The aim is to find the biaxial strain in the (0001) plane at which GaFe3Bi (R-3m) has a density of 9.30 g/cm³ to within 0.02 g/cm³. Each run is a PET-OMat-S calculation in UPET 0.3.1. Only -1.6, -0.8, 0, +0.8 and +1.6 % can be used as settings for the runs.

The search begins at 0 %, with a result of 9.51 g/cm³. The current value is too high. It is known that stretching a crystal usually lowers its density. Accordingly, +0.8 % comes next and yields 9.40 g/cm³. A straight line through the last two runs reaches the target at about +1.53 %. The nearest available setting is +1.6 %, which gives 9.30 g/cm³. This is within the tolerance, so the search ends after three runs.